Finding the strain along [001] under uniaxial stress that gives TiN (rock salt) a chosen volume per atom

For TiN (rock salt), the volume per atom should reach 9.670 Å³, give or take 0.005 Å³. The setting varied is the strain along [001] under uniaxial stress, and each run uses MEAM in LAMMPS. Runs are available only at the following settings: -0.5, 0, +0.5 and +1 %.

The first calculation is done at -0.5 % and comes out at 9.579 Å³.

Going to +0.5 % is the natural next step, because the value is too low and stretching a crystal usually gives it more volume. The run at +0.5 % gives 9.639 Å³.

A linear estimate based on the last two runs suggests +1.02 %. Since +1 % is the nearest setting available, that is where the next run goes. It gives 9.670 Å³.

That is within the tolerance, so the search ends here.

The table below lists all of these runs in the order in which they were made.

| strain (%) | volume per atom (Å³) |
|---|---|
| -0.5 | 9.579 |
| 0.5 | 9.639 |
| 1 | 9.670 |